NbWMo2S8 (Pmm2): adjusting the pressure to match a given lattice parameter a

Let us find the pressure at which NbWMo2S8 (Pmm2) reaches a lattice parameter a of 3.1750 Å, to within 0.0030 Å. We try settings one at a time, calculating each with VASP 6.6.1 at the PBE+D3(BJ) level. Keep in mind that results can be obtained for 0, 1.5, 3 and 6 GPa only, so those are the settings we can check.

Our first try is at 0 GPa, and it comes out at 3.1913 Å.
So far the result is too high. Here it helps that pressure usually shortens the lattice parameters. Following that, we move to 3 GPa, which gives 3.1627 Å.
Using a linear estimate through the last two points gives about 1.7 GPa. The nearest setting is 1.5 GPa, and there the value is 3.1764 Å.
This meets the target of 3.1750 Å within the tolerance, which took three runs in all.